The task is to find the biaxial strain in the (001) plane at which Hg4Se3S (P-43m) has a volume per atom of 27.8 Å³, to within 0.1 Å³. Calculations with Stillinger-Weber, run in LAMMPS 22 Jul 2025, are used for this. Calculations are available only at the following settings: -2.4, -1.2, 0, +1.2 and +2.4 %.

Starting at 0 %, the calculation gives 27.4 Å³. The value so far is too low. Since stretching a crystal usually gives it more volume, the next setting is +1.2 %, which gives 27.6 Å³.

From a linear estimate based on the last two runs, the target should be reached at roughly +2.4 %. The nearest available setting is +2.4 %, so the next run is made there. It gives 27.9 Å³. The target is reached at +2.4 %, with 27.9 Å³, after three runs in total.